## Screening crystals of space group I4/mmm for a wanted volume per atom

Task: find which of 11 crystals of space group I4/mmm has a volume per atom of 10.3 Å³ within 0.6 Å³, calculating the volume per atom with PBEsol in Quantum ESPRESSO for one candidate at a time. Already available for all candidates is the mean atomic mass:

```
candidate  mean atomic mass (u)
Ba2PtF6                   64.86
WAs2                     111.23
Al2Mo                     49.97
Mg3Zn2O5                  28.37
Li3AsO4                   19.97
Sc2GaN3                   33.61
TiAl3                     32.20
Zr3Hf2O10                 52.71
In2Hg                    143.41
Hg5Te4Se                 159.23
TlNi2S2                   77.18
```

Guide: for crystals of space group I4/mmm, earlier results show a larger volume per atom mostly where the mean atomic mass is higher.

1. For WAs2, tried first, the volume per atom comes out at 17.7 Å³.
2. The result is too high. Al2Mo, with the lower mean atomic mass of 49.97 u, follows and gives 15.1 Å³.
3. Too high, hence Li3AsO4, with mean atomic mass 19.97 u, which is lower. It gives 8.3 Å³.
4. By a straight line through the last two results, the target lies at a mean atomic mass of about 28.79 u, so Mg3Zn2O5 (28.37 u) is next: 9.5 Å³.
5. Linear estimate from the last two results: mean atomic mass about 33.97 u. Closest remaining: Sc2GaN3 at 33.61 u, result 10.7 Å³.

This matches 10.3 Å³ within the tolerance, so this crystal is the one looked for.